**Selecting from crystals of three elements a crystal of given effective electron mass**

The question here is which of 15 crystals of three elements has an effective electron mass of 0.674 mₑ, within 0.020 mₑ. The effective electron mass is calculated with PW91 in GPAW 26.7.0, for one candidate at a time. All structures had first been relaxed with PBE, and the present calculations were carried out on these relaxed structures. The band gap of each candidate is already known from earlier calculations and is listed in the following table.

| candidate | structure | band gap (eV) |
|---|---|---|
| RbAgS | I4/mmm | 1.7 |
| Hf2In2O7 | C2/m | 2.6 |
| Li2ZnO2 | P2_1/c | 2.3 |
| Ga5AsP4 | Imm2 | 1.2 |
| ZnSnO3 | R3c | 1.1 |
| SrTiO3 | I4/mcm | 1.9 |
| CuAgBr2 | P3m1 | 0.4 |
| ZnCd3Se4 | Cm | 0.6 |
| ScAlBr6 | R-3 | 2.0 |
| SnSiO4 | C222_1 | 3.0 |
| Ga3InO6 | R3 | 1.9 |
| Sc5InN6 | P2/m | 0.6 |
| Si2SnS6 | C2 | 1.4 |
| Na2HgO2 | I4/mmm | 1.7 |
| Zn5Hg3S8 | P3m1 | 0.5 |

In earlier results for crystals of three elements, the band gap and the effective electron mass have mostly risen together, so that a larger band gap points to a larger effective electron mass. This serves as a guide for the search.

The search starts with ZnSnO3, and the result is 0.176 mₑ.

Since the result falls short of the target, we turn to a larger band gap and take Li2ZnO2, with 2.3 eV, which gives 0.494 mₑ.

A straight line through the last two results puts the target at a band gap of about 3.0 eV. Of the candidates left, SnSiO4 comes nearest, with 3.0 eV, and it gives 0.667 mₑ.

With this value inside the tolerance, the crystal in question has been found.